At which biaxial strain in the (001) plane does the in-plane stress of Si3Ge (Pmn2_1) reach −2.6 GPa, within 0.3 GPa? We answer this with LDA calculations in CP2K. We pick the answer from -1.5, -0.75, +0.75 and +1.5 %, because those are the only settings we can run.

We begin with −0.75 %, which gives −1.3 GPa.

The current value is too high. Physics tells us that more stretching needs more tensile stress. On that basis we pick −1.5 % next and get −2.7 GPa.

That is within the tolerance, so no further runs are needed.

Exactly −2.6 GPa would come at about −1.446 %, by interpolation between the runs.